# Searching crystals that contain tin for a given band gap

Using RPBE calculations in VASP 6.6.1, one crystal at a time, we look among 8 crystals that contain tin for a band gap of 3.121 eV, within 0.100 eV. We start from structures that had already been relaxed with PBEsol. For each candidate we already know the mean atomic mass, as shown in the following table.

| candidate | structure | mean atomic mass (u) |
|---|---|---|
| SiGe4SnN8 | Pm | 39.2 |
| SnSiO4 | F-43m | 35.1 |
| TiNi4SnO8 | F-43m | 37.8 |
| AuSn4 | Ccce | 134.4 |
| Ni4Pt4Ge3Sn5 | Pm | 114.2 |
| GeSn | R3m | 95.7 |
| SiGe2SnO8 | P1 | 35.0 |
| HfSnS4 | P-4m2 | 70.9 |

For crystals that contain tin, earlier results indicate that mean atomic mass and band gap mostly run against each other. A higher mean atomic mass tends to mean a smaller value of band gap, and we let this steer the search.

1. First we calculate AuSn4 and obtain a band gap of 0.000 eV.
2. We are below the target and therefore move to a lower mean atomic mass. For TiNi4SnO8, at 37.8 u, we find 0.517 eV.
3. Since the result is too low, we choose SiGe2SnO8, whose mean atomic mass of 35.0 u is lower. The calculation gives 3.149 eV.

We have therefore found the crystal we were looking for, after three runs in total.